### Crystals of space group Cm: matching a target formation energy

Target: a formation energy of -0.905 eV/atom, within 0.080 eV/atom. The candidates are 11 crystals of space group Cm. Their formation energy is calculated one by one with MACE-MPA-0 in MACE 0.3.16. The table below shows the volume per atom for each candidate. These values come from earlier calculations.

```
candidate	volume per atom (Å³)
Ni4SiGe3	13.30
Nb3CoNi7	12.71
LuNb2AlO8	13.82
Zr2Hf3TiN6	11.56
Zr2Hf4C3N3	12.22
HfCd2SiO6	11.48
ZrTa3Nb2N3	14.01
Cd2SeS	28.21
Ag10P2S8ICl3	23.14
Si5GePb2	25.28
Mg3Zn2CuO6	12.26
```

Earlier results cover crystals of space group Cm. In them, a higher formation energy usually accompanies a larger volume per atom. That trend guides which candidate comes next. The first candidate is HfCd2SiO6. Its formation energy comes out at -2.239 eV/atom. The result is too low. Next comes ZrTa3Nb2N3, with a larger volume per atom of 14.01 Å³. Its value is -0.955 eV/atom. With -0.955 eV/atom, ZrTa3Nb2N3 is close enough to -0.905 eV/atom. The search ends here.